## CuI (zinc blende): biaxial strain in the (111) plane required for a given density

Problem: at which biaxial strain in the (111) plane does the density of CuI (zinc blende) reach 6.056 g/cm³, within 0.010 g/cm³? Calculations with PBEsol in VASP answer this. Only the following settings are available for calculation: -2.25, -1.5, -0.75 and 0 %.

The first run, at 0 %, gives 6.028 g/cm³. The last result is too low, and stretching a crystal usually lowers its density. Accordingly, −1.5 % is tried next. It yields 6.134 g/cm³.

Target bracketed by −1.5 % and 0 %. Next run at −0.75 %: 6.081 g/cm³. No setting meets the tolerance. The target 6.056 g/cm³ lies between the results for −0.75 % and 0 %, which are neighbours, but neither result is close enough. The closest is −0.75 %, with 6.081 g/cm³. A straight line between the two results reaches the target at about −0.40 %.